Among 9 crystals that contain carbon, one is sought whose minimum direct gap lies within 0.1 eV of 2.8 eV. Each candidate is calculated in turn with LDA in GPAW. The crystal structures had been relaxed beforehand with r2SCAN.

For each candidate the mean atomic mass is known in advance. The table gives these values.

\begin{tabular}{lrr}
\hline
candidate & structure & mean atomic mass (u) \\
\hline
ZrSi4C5 & P3m1 & 26.4 \\
KAuC2N2 & R-3 & 48.0 \\
CaC2 & C2/c & 21.4 \\
CaMgC4 & Cmmm & 18.7 \\
KCdHCO3 & P-6m2 & 30.4 \\
LiC & Immm & 9.5 \\
SiC & zinc blende & 20.0 \\
K2CaC2O6 & R-3m & 21.7 \\
TiSi5C6 & P3m1 & 21.7 \\
\hline
\end{tabular}

The choice is guided by earlier results for crystals that contain carbon: in most of them, a higher mean atomic mass is accompanied by a smaller minimum direct gap.

The first candidate is KCdHCO3, and its minimum direct gap comes out at 1.1 eV. The result falls short of the target. The next candidate therefore has a lower mean atomic mass: CaMgC4 (18.7 u), which gives 2.7 eV. That identifies the crystal in question, and the search stops here.